# Search over pressure for a prescribed lattice parameter a of Si4Ge2SnC3 (R3m)

Using SIESTA with WC, we determined which pressure brings the lattice parameter a of Si4Ge2SnC3 (R3m) to 3.415 Å, allowing a deviation of 0.004 Å. Runs are available at 0, 2, 4, 6 and 8 GPa and at no other settings.

The initial setting of 6 GPa results in 3.431 Å.

The value obtained so far is too high. Since pressure usually shortens the lattice parameters, the next run was made at 8 GPa, which gives 3.413 Å. This lies within the tolerance, and the search ends here.